This search looked for a crystal among 14 crystals that contain mercury whose effective electron mass came to 0.240 mₑ within 0.009 mₑ, calculating each candidate in turn with PBE in VASP 6.6.1.

Earlier calculations had already given the band gap of every candidate. These values were as follows.

```
candidate           band gap (eV)
HgPb4Te4Se (R3m)             0.58
Zn2Cd2HgSe4S (Cm)            0.33
Be2HgS3 (P6_3mc)             1.05
Zn5HgSe3S3 (P3m1)            0.74
MnHgS2 (Cm)                  0.51
ZnGa4HgS8 (C2)               1.64
CdHgPCl (Pmm2)               0.90
K6HgTe4 (P6_3mc)             1.32
CdHgTeS (P2)                 0.43
HgWTeO6 (P-42_1m)            2.29
ZnCdHg2S4 (Cm)               0.31
Mg2Cd3Hg3S8 (P222)           0.88
Zn4HgS5 (R3m)                0.84
Zn5HgS6 (P3m1)               0.89
```

Since earlier results for crystals that contain mercury had mostly paired a larger band gap with a larger effective electron mass, this relation was used to pick the next candidate. The first candidate was K6HgTe4, with an effective electron mass of 0.285 mₑ. Since the value was above the target, the search moved to a smaller band gap with CdHgPCl, at 0.90 eV, which gave 0.180 mₑ. The linear estimate from the last two results pointed to a band gap of about 1.14 eV, and Be2HgS3, whose band gap was 1.05 eV, came closest of the remaining crystals. It gave 0.236 mₑ. This crystal was the one sought, and no further candidates were examined.